# Which of the bismuth-doped crystals has the wanted change in volume per atom

Among 13 bismuth-doped crystals, I looked for one with a change in volume per atom of 3.430 %, within 0.200 %. I calculated the change in volume per atom with PBEsol in VASP, one candidate at a time. Each candidate's distance to the site's neighbours is known from earlier calculations and is given in the following table.

| candidate | crystal structure | defect | mean distance to neighbours (Å) |
|---|---|---|---|
| Zn3CdSeS3 | Pm | Bi-doped, +1% biaxial strain in the (001) plane, cell of 32 atoms | 2.652 |
| LaY2AlO6 | R3 | Bi-doped, cell of 30 atoms | 2.366 |
| La2Pt2O7 | Fd-3m | Bi-doped, cell of 44 atoms | 2.478 |
| Si2GeSn | P3m1 | Bi-doped, cell of 36 atoms | 2.771 |
| TaNb2CN2 | P3m1 | Bi-doped, cell of 24 atoms | 2.432 |
| ZrHfTi2O8 | Imm2 | Bi-doped, cell of 36 atoms | 2.193 |
| GePbTeS | R3m | Bi-doped, cell of 28 atoms | 2.794 |
| Zr3SiO8 | Cmmm | Bi-doped, cell of 24 atoms | 2.227 |
| Ge3Sn3N8 | P-6 | Bi-doped, cell of 28 atoms | 2.177 |
| ZnBeO2 | I-42d | Bi-doped, cell of 32 atoms | 2.220 |
| SnC | P6_3mc | Bi-doped, cell of 32 atoms | 2.310 |
| GeSnO4 | P-42_1m | Bi-doped, cell of 24 atoms | 2.166 |
| SrAg4Sb2 | R-3m | Bi-doped, cell of 28 atoms | 3.103 |

Among bismuth-doped crystals, the earlier calculations mostly pair a larger distance to the site's neighbours with a smaller change in volume per atom. I applied this rule only to bismuth-doped crystals when choosing the next candidate.

The first candidate was Bi-doped Zn3CdSeS3. Its change in volume per atom came out as 1.493 %. To bring the value up, I turned to a crystal with a smaller distance to the site's neighbours. That was Bi-doped SnC, at 2.310 Å, which gave 1.718 %. The result was below the target, so the next run was Bi-doped Ge3Sn3N8, with its smaller distance to the site's neighbours of 2.177 Å. It gave 1.178 %. Bi-doped Ge3Sn3N8 did not follow the rule of thumb: its result moved away from the target. So the distance to the site's neighbours is only part of the picture, and the search continued. Since the result was too low, the next candidate needed a smaller distance to the site's neighbours. I chose Bi-doped GeSnO4, with 2.166 Å, and got 3.369 %. Since this result is within the tolerance, I stopped here. This is the crystal the search was for.